# Band gap across crystals of space group I4mm that contain oxygen: finding a match to the target

The search covers 8 crystals of space group I4mm that contain oxygen, looking for a band gap of 1.301 eV within 0.100 eV, and each candidate is calculated individually with PBE+D3(BJ) in the unnamed plane-wave code. Earlier calculations already give the mean nearest-neighbour distance for every candidate, as listed here:

| candidate | mean nearest-neighbour distance (Å) |
|---|---|
| Sn3PbO4 | 2.247 |
| ZnCu3O4 | 1.945 |
| LaY3I4O4 | 2.624 |
| SnPb3O4 | 2.263 |
| CaCdCu2Sn4O8 | 2.122 |
| GaCuO2 | 1.990 |
| ZnPb3O4 | 2.139 |
| La3YI4O4 | 2.675 |

The choice of candidates is guided by earlier results for crystals of space group I4mm that contain oxygen, in which a larger mean nearest-neighbour distance has mostly gone together with a larger band gap.

For the first candidate, CaCdCu2Sn4O8, the calculated band gap is 0.000 eV. As the result lies below the target, the search continues with SnPb3O4, where the mean nearest-neighbour distance is larger at 2.263 Å, and obtains 0.852 eV. The value falls short, so the next choice is LaY3I4O4, whose mean nearest-neighbour distance of 2.624 Å is larger. Its result is 3.409 eV. Unfortunately this one ends without a hit. Every result so far, read together with the rule that steered the search, points to a mean nearest-neighbour distance between 2.263 Å and 2.624 Å, and none of the candidates we haven't tried yet lies in that range. For the record, SnPb3O4 came closest to 1.301 eV with 0.852 eV.